At which biaxial strain in the (001) plane does the volume per atom of K3TaNb2O9 (Cm) reach 13.597 Å³, within 0.030 Å³? Calculations with SevenNet-0 in SevenNet 0.13.0 answer this. We can compute results at 0, +1, +2 and +3 %, and at no other setting.

The search begins at 0 %, with a result of 13.474 Å³.

The value so far is too low. It is known that stretching a crystal usually gives it more volume. The next run therefore used +1 % and gave 13.579 Å³.

This matches the target within the tolerance, so the search ends after two runs.